Screening crystals that contain thallium for a wanted effective hole mass

Which of these 11 crystals that contain thallium has an effective hole mass of 0.19 mₑ, give or take 0.03 mₑ? We go through them one by one, computing the effective hole mass with PBE in GPAW 26.7.0. The earlier calculations give us the minimum direct gap of every candidate, as the table shows:

```json
[
  {"candidate": "LaMgTlMoO6 (F-43m)", "minimum direct gap (eV)": 1.630},
  {"candidate": "AlTlCdTe4 (I-4)", "minimum direct gap (eV)": 0.527},
  {"candidate": "TiTl2As2S6 (P-3)", "minimum direct gap (eV)": 1.051},
  {"candidate": "AlTlH4 (C2/c)", "minimum direct gap (eV)": 1.488},
  {"candidate": "ZnTl2Br4 (P2_1)", "minimum direct gap (eV)": 3.531},
  {"candidate": "GaTlTeS (Pm)", "minimum direct gap (eV)": 0.451},
  {"candidate": "InTlTe2 (I4/mcm)", "minimum direct gap (eV)": 0.702},
  {"candidate": "Tl12Br8NF (P4/m)", "minimum direct gap (eV)": 1.064},
  {"candidate": "TlBiSeS (C2/m)", "minimum direct gap (eV)": 0.372},
  {"candidate": "HfTl2As2S6 (P-3)", "minimum direct gap (eV)": 1.931},
  {"candidate": "LaLuTl2S4 (C2/m)", "minimum direct gap (eV)": 1.717}
]
```

For crystals that contain thallium, earlier results show that the minimum direct gap and the effective hole mass mostly rise together, with a larger minimum direct gap going along with a larger effective hole mass, and that guides the search.

The first calculation is for AlTlH4, and the result is 0.50 mₑ.

We're above the target, so we pick Tl12Br8NF, whose minimum direct gap of 1.064 eV is smaller. That gives 0.44 mₑ.

The value lies above the target. A crystal with a smaller minimum direct gap should help, so InTlTe2 (0.702 eV) is next, giving 0.42 mₑ.

The result is too high, so a crystal with a smaller minimum direct gap comes next: TlBiSeS, with a minimum direct gap of 0.372 eV. It gives 0.20 mₑ.

That settles it: this crystal is the one we were looking for.